Calculations with r2SCAN in VASP 6.6.1 were run to find the thickness of a film with (100) faces that brought the density of states near the Fermi level of MgAlB4 (Immm) to 0.265 states/eV per atom within 0.004 states/eV per atom. No runs could be made outside the settings 4.6, 6.1, 7.6 and 9.1 Å.

Run one was done at 9.1 Å and gave 0.162 states/eV per atom. The search started from an end setting, where the value was found to be too low. This left settings on one side only. 7.6 Å followed and yielded 0.256 states/eV per atom. The change was in the right direction but too small. A run further on, at 6.1 Å, gave 0.265 states/eV per atom. The result met the target of 0.265 states/eV per atom within the tolerance, so no further runs were made.

All runs from the steps above were collected in the table below, earliest first.

| thickness (Å) | DOS within 0.2 eV of the Fermi level (states/eV per atom) |
|---|---|
| 9.1 | 0.162 |
| 7.6 | 0.256 |
| 6.1 | 0.265 |